We search 12 crystals of space group Cm for one with a formation energy of -0.57 eV/atom to within 0.07 eV/atom, computing each candidate in turn with PBE+D3 in CP2K.

The candidates and their mean nearest-neighbour distance, as obtained in earlier calculations, are:

| candidate | mean nearest-neighbour distance (Å) |
|---|---|
| MgZn2Cd3O6 | 2.0488 |
| Sb4Te3S3 | 2.7837 |
| GaIn4Sb3As2 | 2.6577 |
| AlGaInSb3 | 2.7077 |
| Ga2BSbAs2 | 2.2744 |
| In6Te4Se3S2 | 2.6653 |
| Cd2SbPS6 | 2.3148 |
| AlGa2InO6 | 1.8973 |
| Al3In5Sb4As2P2 | 2.5741 |
| Zn3CdHg2S6 | 2.4003 |
| AlGa3O6 | 1.8765 |
| GaIn5Sb5As | 2.7531 |

Guided by earlier results for crystals of space group Cm, in which the formation energy is mostly higher where the mean nearest-neighbour distance is larger, the search proceeds accordingly.

The first candidate is AlGa2InO6, with a formation energy of -1.97 eV/atom. Since the value lies below the target, we choose Al3In5Sb4As2P2, a crystal with a larger mean nearest-neighbour distance (2.5741 Å). It returns -0.21 eV/atom. A straight line through the last two results puts the target at a mean nearest-neighbour distance of about 2.4357 Å. Of the remaining candidates, Zn3CdHg2S6 comes nearest (2.4003 Å) and gives -0.60 eV/atom. With the target of -0.57 eV/atom met, this crystal is the one sought, found after three runs.